Our question: at what shear strain between [100] and [001] does the mean nearest-neighbour distance of BaTiO3 (Amm2) reach 2.0750 Å, within 0.0009 Å? We answer it with PET-OMat-S+D3(BJ) calculations in UPET 0.3.1. Our choice is limited to 0, +1.12, +2.25 and +3.38 %. Any other setting is outside what we can compute.

We begin with a run at +1.12 %. It returns 2.0618 Å. That is too low. One run does not tell us which way to go. So we make a second run, at 0 %. It gives 2.0745 Å. This is close enough to the target of 2.0750 Å. We stop here.